At which strain along [100] under uniaxial stress does the mean nearest-neighbour distance of Si2Ge (C2/m) equal 2.3783 Å, within 0.0010 Å? Calculations with Tersoff in LAMMPS settle it. Only -3, -1.5, 0, +1.5 and +3 % can be used. Other settings are not available for runs.

First run: at 0 %, the value is 2.3693 Å. The value so far is too low. It is known that stretching a crystal usually moves its atoms apart. The next setting is therefore +1.5 %. It gives 2.3748 Å. A linear estimate from the last two runs points to about +2.5 %. The closest setting that can be used is +3 %. The result there is 2.3786 Å. The target is met at +3 %, with 2.3786 Å. In all, three runs were made.